The aim was to find, among 14 crystals that contain sulfur, a crystal with a longitudinal speed of sound of 5.3 km/s within 0.1 km/s. Calculations used PBE in the unnamed plane-wave code, one candidate after another. The table gives the mean atomic mass, known beforehand for all candidates.

| candidate | structure | mean atomic mass (u) |
|---|---|---|
| MgAg2SiS4 | Pmn2_1 | 50 |
| Sn4SeS7 | R3m | 65 |
| NdHS | P4/nmm | 59 |
| ZnHgTeS | P-4m2 | 106 |
| Nb2S5 | I4/mmm | 49 |
| Ge3TeS2 | P-3m1 | 68 |
| Cd6TeSeS4 | C222 | 84 |
| Ga2S3 | R-3c | 47 |
| Ba2Hf2S5O | I4/mmm | 81 |
| Pb3Te2S | P-3m1 | 151 |
| Zn3TeS2 | P3m1 | 65 |
| ScBS3 | R-3c | 30 |
| Ag2CS3 | Cmc2_1 | 54 |
| ZnCd3SeS3 | Amm2 | 72 |

Earlier results for crystals that contain sulfur show that those with a higher mean atomic mass mostly have a lower longitudinal speed of sound. We used this to guide the choice.

1. Ge3TeS2 was calculated first. It gives 4.8 km/s.
2. The value is too low. The next candidate, Ag2CS3, has a lower mean atomic mass of 54 u and gives 2.9 km/s.
3. The result for Ag2CS3 moved away from the target, against the rule of thumb. The mean atomic mass is not all that counts. To raise the result, we chose ScBS3, whose mean atomic mass is lower (30 u). This gives 6.7 km/s.
4. A linear estimate places the target near a mean atomic mass of 39 u. The closest remaining candidate is Ga2S3, with 47 u, which gives 5.3 km/s.

The result lies within the tolerance. This crystal is the one sought for a target of 5.3 km/s, found after four runs.